Which pressure brings the Fermi velocity of Ti (fcc) to 3.922 ×10⁵ m/s within 0.020 ×10⁵ m/s? Runs with LDA in CP2K 2026.2 answer this. The search is limited to 0, 4, 8 and 12 GPa. Runs at other settings are not possible.

We start at 0 GPa. The result is 3.780 ×10⁵ m/s. After a first run at the end of the range that came out too low, only one direction is left. 8 GPa gives 4.071 ×10⁵ m/s. From the last two runs, a straight line hits the target at roughly 3.9 GPa. At 4 GPa, the closest setting, the result is 3.930 ×10⁵ m/s. This lies within the tolerance of the target. The search took three runs.